This section determines, by HSE06 calculations in Quantum ESPRESSO, the pressure that brings the band gap of B2PN (P3m1) to 1.24 eV within 0.01 eV. The geometries were taken from a prior relaxation with r2SCAN. Runs can be performed at 0, 1.5, 3 and 4.5 GPa, and at no other setting.

The first run, at 0 GPa, gives 1.29 eV. An extreme setting was used first and gave a value above the target. The search is thus confined to the settings on the opposite side, of which 3 GPa is taken next. It yields 1.19 eV.

A straight line through the two most recent runs puts the target at roughly 1.5 GPa. The next run uses 1.5 GPa, the closest possible setting, and yields 1.24 eV. The result lies within the tolerance, so the search ends here.

The runs are summarized in the following table, in chronological order.

```
pressure (GPa)  band gap (eV)
0                        1.29
3                        1.19
1.5                      1.24
```